For GaInN2 (P-4m2), the biaxial strain in the (001) plane is sought at which the maximum zone-centre phonon frequency without LO shift comes to 615 cm⁻¹, with a tolerance of 1 cm⁻¹. Each run uses LDA as implemented in CP2K 2026.2. The available runs are restricted to the settings -0.5, 0, +0.5 and +1 %.

At 0 %, the first run yields 627 cm⁻¹. The value is too high, but one run alone does not indicate the direction of change, so a second run follows at +0.5 %, giving 621 cm⁻¹. A straight line through the last two runs reaches the target at about +1.00 %. The nearest available setting is +1 %, which gives 615 cm⁻¹. With this result the target of 615 cm⁻¹ is met within the tolerance, and the search ends.